I looked for the biaxial strain in the (010) plane at which ZnSiN2 (Pna2_1) has an in-plane stress of -7.537 GPa, within 0.800 GPa. The runs used PBE in VASP 6.6.1. The calculations can only be done at -2, -1, +1 and +2 %, so those are the values to pick from.

The first run, at -1 %, gave -3.954 GPa. We are too high at this point. It is known that more stretching needs more tensile stress. That points to -2 %, which gives -7.966 GPa. This lies within the tolerance of the target. The search took two runs.